Here I look among 8 crystals that contain sulfur for one with a band gap of 4.4 eV within 0.1 eV, calculating each candidate in turn with PBEsol0 in PySCF 2.15.1. The structures used here had already been relaxed with r2SCAN. I use the known mean atomic mass of the candidates, given in the following table.

| candidate | structure | mean atomic mass (u) |
|---|---|---|
| ZnS | wurtzite | 48.72 |
| Cd2SeS | P4/mmm | 83.96 |
| Pb3Se2S | P-3m1 | 135.27 |
| Rb2S | antifluorite | 67.67 |
| BaS | rock salt | 84.70 |
| MgS | rock salt | 28.18 |
| Cd3TeSeS | P3m1 | 95.98 |
| CdS | wurtzite | 72.23 |

Among crystals that contain sulfur, a higher mean atomic mass has mostly gone with a smaller band gap in earlier results, and this guides my choice.

I begin with Pb3Se2S and get a band gap of 1.2 eV. The result is below the target. Next I try CdS, whose mean atomic mass is lower (72.23 u), and obtain 2.6 eV. Since that falls short, I pick MgS, with the lower mean atomic mass of 28.18 u. Its result is 4.4 eV. This crystal is the answer, and I need no further candidates.